Search for a target volume per atom among crystals that contain hafnium

The search covers 10 crystals that contain hafnium, with the goal of a volume per atom of 10.15 Å³ to within 0.30 Å³. Candidates are calculated one by one with PBEsol as implemented in Quantum ESPRESSO 7.5.

Each candidate's mean atomic mass is known beforehand and appears in the following table.

| candidate | mean atomic mass (u) |
|---|---|
| Hf3Ti (Imm2) | 146 |
| Hf2NiCu (Amm2) | 120 |
| ZrHf2C2N (I4mm) | 81 |
| HfW3C2 (P6_3/mmc) | 126 |
| CaHfAl2O6 (R32) | 37 |
| HfInIrRu (F-43m) | 147 |
| Sr2HfNbO6 (P4/mmm) | 54 |
| Zr2Hf3Si4N (R3m) | 84 |
| Zr7HfC3N5 (Cm) | 58 |
| HfSi2Ge2C (P3m1) | 65 |

Earlier results for crystals that contain hafnium show that those with a higher mean atomic mass mostly have a larger volume per atom. This guides the choice of candidates.

The search begins with Hf2NiCu, and the calculation gives 16.09 Å³. The value exceeds the target. The next choice is Sr2HfNbO6, which has a lower mean atomic mass of 54 u, and the calculation gives 13.37 Å³. Since the result is above the target, a crystal with a lower mean atomic mass is chosen next. This is CaHfAl2O6, whose mean atomic mass is 37 u, and its result is 9.78 Å³. The interval from 37 u to 54 u is where, according to the results and the guiding rule, the mean atomic mass of the wanted crystal should lie. None of the candidates not yet computed falls inside it, and the search therefore ended without a result. Its closest approach was CaHfAl2O6, at 9.78 Å³.